## Finding the pressure that gives Si6GeSn (P-42m) the wanted mean nearest-neighbour distance

I want to find the pressure at which Si6GeSn (P-42m) has a mean nearest-neighbour distance of 2.407 Å, to within 0.001 Å. The runs use PBE in the unnamed code. For reference, the settings that can be run are 0, 0.5, 1, 1.5 and 2 GPa. Values in between cannot be computed directly.

The run at 1 GPa comes out at 2.412 Å. So far the result is too high. It is known that pressure usually brings the atoms closer together. That points to 2 GPa as the next setting, and it gives 2.402 Å. A straight line through the last two runs reaches the target at about 1.50 GPa. The nearest available setting is 1.5 GPa, which gives 2.407 Å. This lies within the tolerance of the target, so the search ends here.